# Which of the crystals of three elements has the wanted minimum direct gap

Using PBEsol in ABINIT, we calculate the minimum direct gap of candidates from a set of 11 crystals of three elements, one at a time, until one lies within 0.100 eV of 3.413 eV. We start from the volume per atom of each candidate, which earlier calculations provide. The table shows the values.

| candidate | volume per atom (Å³) |
|---|---|
| Ca3PH3 (Pm-3m) | 21.957 |
| ZrSiC2 (R3m) | 13.139 |
| SiGeO4 (P2_12_12) | 8.422 |
| GaAlSb2 (P3m1) | 28.876 |
| HfSiO4 (P-4m2) | 9.871 |
| Ga2AsP (P3m1) | 21.367 |
| AlAsO4 (P3_221) | 13.859 |
| BaAg2S2 (P-3m1) | 23.046 |
| GaHO2 (Pmn2_1) | 7.822 |
| Zr3GeO8 (P-4m2) | 10.855 |
| GaAlP2 (Pmn2_1) | 20.349 |

Earlier results for crystals of three elements show that those with a larger volume per atom mostly have a smaller minimum direct gap. We use this to guide the choice.

We start with GaAlP2, which gives 1.457 eV. We are below the target. The next crystal, HfSiO4, has a smaller volume per atom (9.871 Å³) and gives 2.360 eV. Too low. We pick GaHO2, whose volume per atom is smaller at 7.822 Å³, and obtain 3.450 eV. With this result, the crystal we were after has been found.